## Search over strain along [11-20] under uniaxial stress for a target volume per atom in SiC (P3m1)

The target is a volume per atom of 10.060 Å³ for SiC (P3m1), with a tolerance of 0.010 Å³. We vary the strain along [11-20] under uniaxial stress and compute each setting with Tersoff in LAMMPS 22 Jul 2025. We restrict the calculations to the settings -1.6, -0.8, 0, +0.8 and +1.6 %, since the setup admits no others.

Starting at +1.6 %, we find 10.207 Å³. The current value is too high. Since stretching a crystal usually gives it more volume, the search moves to 0 %, which gives 10.085 Å³.

Not far enough yet. The next run goes on to -0.8 % and returns 10.025 Å³. No setting meets the tolerance. The results for -0.8 % and 0 %, which are neighbours, bracket the target of 10.060 Å³. We report 0 %, with 10.085 Å³, as the closest, and linear interpolation places the target near -0.33 %.